**Which share of Ti replaced by Zr gives BaTiO3 (cubic perovskite) the desired density**

We seek the share of Ti replaced by Zr that brings the density of BaTiO3 (cubic perovskite) to 6.261 g/cm³. The tolerance is 0.004 g/cm³. Calculations use PBEsol in the unnamed plane-wave code. Calculations are available only at 0, 25, 50, 75 and 100 %.

The search begins at 0 %, with a result of 6.189 g/cm³. The search began at an end of the available settings. That result falls short of the target. The next candidate is 25 %, on the only side left. It yields 6.225 g/cm³. A straight line through the last two runs reaches the target at about 50 %. The nearest available setting is 50 %. It gives 6.251 g/cm³. The direction is right. The step was not large enough, so we continue to 75 %. It gives 6.270 g/cm³. No setting meets the tolerance. The target of 6.261 g/cm³ lies between the results for 50 % and 75 %, two neighbouring settings. The closer one is 75 %, with 6.270 g/cm³. A straight line between the two results reaches the target near 63 %.